# The bulk modulus of crystals of space group I4/mmm that contain gold: a search for a set value

We look for a bulk modulus of 142 GPa, within 4 GPa, among 8 crystals of space group I4/mmm that contain gold. Each candidate is calculated separately. The method is PET-MAD-S 1.6, the program UPET. Earlier calculations give the formation energy of each candidate. The table below lists them.

| candidate | formation energy (eV/atom) |
|---|---|
| V4Au5 | 0.0428 |
| InAu8Pd4Bi3 | −0.0896 |
| Nb8Au | −0.0644 |
| Li3AuI4 | −1.1026 |
| HfAuGe | −0.4641 |
| Cu2AgAu | 0.0180 |
| In3Au8Pd4Bi | −0.2274 |
| Li3AuBr4 | −1.3531 |

Earlier results for crystals of space group I4/mmm that contain gold show a pattern. Those with a higher formation energy mostly have a higher bulk modulus. We use this to choose the next candidate.

The search begins with Li3AuBr4, which gives 33 GPa.

The result is too low. A crystal with a higher formation energy should help. We choose In3Au8Pd4Bi, at −0.2274 eV/atom, and get 115 GPa.

This lies below the target. So we move to a higher formation energy. V4Au5 has 0.0428 eV/atom and gives 155 GPa.

Linear estimate puts the formation energy at about −0.0450 eV/atom, so Nb8Au (−0.0644 eV/atom) is next. It gives 141 GPa.

This crystal meets the target of 142 GPa. The search ends after four runs.